**A screen of crystals of 5 elements by effective hole mass**

Among 11 crystals of 5 elements, the search looks for one with an effective hole mass of 1.144 mₑ (within 0.060 mₑ). Each candidate is calculated separately with LDA in the unnamed plane-wave code. Listed below is the band gap for each candidate, known from calculations carried out earlier.

\begin{tabular}{lrr}
\hline
candidate & structure & band gap (eV) \\
\hline
Cs2TiIBrCl4 & I4mm & 1.07 \\
SrCaZr4Sn2O12 & I4/mmm & 2.69 \\
LaHfAlPbO6 & F-43m & 3.11 \\
Mg2CdHg2Te3S2 & Cm & 0.33 \\
LaAlSnPbO6 & F-43m & 3.33 \\
SrCaHf4Sn2O12 & I4/mmm & 2.78 \\
Na2Li2TaNb3O12 & R3 & 3.18 \\
SrCaTi4Sn2O12 & I4/mmm & 1.30 \\
NbAlSiGeO8 & I-4m2 & 3.43 \\
Na2Li2Ta3NbO12 & R3 & 3.30 \\
ScAlGaInO6 & R3 & 3.31 \\
\hline
\end{tabular}

The choice of candidates is guided by earlier results for crystals of 5 elements. In these, a larger band gap has mostly come with a larger effective hole mass. SrCaTi4Sn2O12 is calculated first, with a result of 0.893 mₑ. Too low, so the next choice is SrCaZr4Sn2O12, whose band gap is larger (2.69 eV). The result is 1.158 mₑ. It matches the target of 1.144 mₑ, so the search ends here.